**Search for the strain along [001] under uniaxial stress that sets the volume per atom of NbI2O (C2)**

This section searches for the strain along [001] under uniaxial stress that gives NbI2O (C2) a volume per atom of 27.31 Å³, with a tolerance of 0.02 Å³. All runs use MACE-MPA-0+D3(BJ), as implemented in MACE. The available settings are limited to -3, -2, -1 and 0 %.

The search begins at 0 %, with a result of 27.62 Å³. So far the value is too high. The next setting, -1 %, is chosen on the side indicated by the fact that stretching a crystal usually gives it more volume, and it gives 27.47 Å³. The last two runs, joined by a straight line, point to about -2.1 %. At -2 %, the nearest available setting, the result is 27.31 Å³. The result lies within the tolerance, so the search stops here.